At which biaxial strain in the (0001) plane does the density of CoRu4 (R-3m) reach 11.34 g/cm³, within 0.04 g/cm³? Calculations with PBE in VASP answer this. Calculations are available only at the following settings: -2.4, -1.2, 0, +1.2 and +2.4 %.

Our starting point is 0 %, which gives 11.54 g/cm³. The value so far is too high. Since stretching a crystal usually lowers its density, the next setting should lie on the side this indicates, so we try +2.4 %. It gives 11.14 g/cm³.

A straight line through the last two runs reaches the target at about +1.2 %. The nearest available setting is +1.2 %, which gives 11.34 g/cm³. The result lies within the tolerance, so no further runs are needed.